The task is to find, among 16 crystals that contain tellurium, one whose effective hole mass equals 0.12 mₑ within 0.02 mₑ. Each candidate is calculated in turn with VASP 6.6.1 at the r2SCAN+rVV10 level. Prior to these calculations, all structures were relaxed using r2SCAN.

Values of the minimum direct gap are available for all candidates from earlier calculations. They are set out in the following table.

```
candidate,structure,minimum direct gap (eV)
Bi2TeO6,Cmce,2.011
ZnCdHgTe3,Cm,0.649
MgHg2Te3,I-4m2,0.452
ZnCd2HgTe4,P3m1,0.634
ZrGeTe4,Cmc2_1,0.671
ZnHgSnTe3,Cm,1.248
HfGeTe4,Cmc2_1,0.684
Cd4Te3Se,P3m1,0.775
Ga2In2Te3Se,Fmm2,0.691
GaInCdTe4,P222,0.974
Cd4Te3Se,Pmm2,0.931
Cd5TeSe2S2,I-4m2,0.873
Zn4PbTe4Se,R3m,0.989
Zn3Te2Se,P3m1,1.126
CdCu2SiTe3Se,Cm,0.637
Cd3Te2S,Cm,0.664
```

In earlier results for crystals that contain tellurium, the minimum direct gap and the effective hole mass mostly rise together: a larger minimum direct gap is accompanied by a larger effective hole mass. The choice of candidates follows this trend.

Starting with ZnCd2HgTe4, the result is 0.15 mₑ.

The value exceeds the target. Next, MgHg2Te3 is chosen for its smaller minimum direct gap (0.452 eV), and 0.12 mₑ is obtained.

The target, 0.12 mₑ, is met by this crystal, which is therefore the one sought.